Finding the biaxial strain in the (001) plane that gives Pt2Si (I4/mmm) the desired density

The search described below seeks the biaxial strain in the (001) plane at which Pt2Si (I4/mmm) has a density of 14.426 g/cm³, within 0.010 g/cm³, with every run done with PBE in SIESTA. Runs are available at -1, -0.5, 0, +0.5 and +1 % and at no other settings, which means the setting in question can only be one of these.

Starting at 0 %, the calculation gives 14.507 g/cm³. It is known that stretching a crystal usually lowers its density. With the current value too high, this pointed the search toward +1 %, and the run there gave 14.392 g/cm³. From a straight line through the last two runs, the target should be reached at about +0.70 %. The next run is therefore made at +0.5 %, the nearest setting available, and gives 14.455 g/cm³. Although 14.426 g/cm³ falls between the results of the adjacent settings +0.5 % and +1 %, neither lies within the tolerance, so the search ends without a match. The best available setting is +0.5 %, giving 14.455 g/cm³, and interpolating linearly between the two results gives about +0.73 %.